**Finding a crystal with a given maximum zone-centre phonon frequency without LO shift among crystals that contain iron**

The task is to pick, from 11 crystals that contain iron, one with a maximum zone-centre phonon frequency without LO shift of 775.0 cm⁻¹, allowing 20.0 cm⁻¹ either way. The maximum zone-centre phonon frequency without LO shift of each candidate is calculated with MACE-MPA-0 in MACE, one at a time.

The table below gives the known mean atomic mass of each candidate.

```
candidate,mean atomic mass (u)
FeCo2Ni2Pt3 (P4mm),110
SrCaTaFeO6 (F-43m),46
Fe3CoNi8 (P2/m),58
MnFe2Ni2Pt3 (Pmmm),109
Fe3Ni2Pt (Pmma),80
LuFeBC (P4mm),63
LiGa4Fe6 (R-3m),56
Mn2Fe2Ni3Pd (Pmmm),63
Fe2NiPtB4 (Pm),51
CaZn5CdFe5 (P3m1),63
FeCo2Ni4Cu (Pmm2),59
```

To choose among the candidates, we relied on a trend seen in earlier results for crystals that contain iron: a higher mean atomic mass mostly goes with a lower maximum zone-centre phonon frequency without LO shift.

We start with Fe2NiPtB4. Its maximum zone-centre phonon frequency without LO shift is 638.5 cm⁻¹. We need to bring the value up, so the next crystal should have a lower mean atomic mass. We pick SrCaTaFeO6 (46 u) and get 781.5 cm⁻¹. With 781.5 cm⁻¹, SrCaTaFeO6 is a crystal that meets the target. That took two runs.